## Worked problem: a target formation energy among crystals of space group R3 that contain silicon

Using PBEsol in Quantum ESPRESSO 7.5, candidates among 10 crystals of space group R3 that contain silicon are calculated one by one until one has a formation energy within 0.03 eV/atom of -0.64 eV/atom.

Given data: the mean nearest-neighbour distance of every candidate, taken from earlier calculations.

\begin{tabular}{lr}
\hline
candidate & mean nearest-neighbour distance (Å) \\
\hline
Ti3Si3N8 & 1.783 \\
MnCr3Si4 & 2.287 \\
Co3PdSi4 & 2.330 \\
Mg4Si3GeSe12 & 2.454 \\
Mg2SiGeSe6 & 2.470 \\
Zr3Si3N8 & 1.808 \\
VCr3Si4 & 2.308 \\
Hf3Si3N8 & 1.805 \\
TaCr3Si4 & 2.342 \\
Cr3FeSi4 & 2.284 \\
\hline
\end{tabular}

Earlier results for crystals of space group R3 that contain silicon show that those with a larger mean nearest-neighbour distance mostly have a higher formation energy. This guides the choice of the next candidate.

For Hf3Si3N8, the first candidate, the calculation gives -1.29 eV/atom. Since the value is too low, the search moves to a larger mean nearest-neighbour distance. The choice is MnCr3Si4 (2.287 Å), which gives -0.41 eV/atom. That is too high, so a crystal with a smaller mean nearest-neighbour distance comes next: Cr3FeSi4, with a mean nearest-neighbour distance of 2.284 Å. It gives -0.42 eV/atom. The result lies above the target, so Zr3Si3N8, whose mean nearest-neighbour distance is smaller at 1.808 Å, is tried. It gives -1.24 eV/atom. Final answer: not found. The search aimed at -0.64 eV/atom and was guided by a rule which, with the results in hand, puts the required mean nearest-neighbour distance between 1.808 Å and 2.284 Å. Every untried candidate lies outside this range. Over the four runs, the closest result was -0.42 eV/atom, for Cr3FeSi4.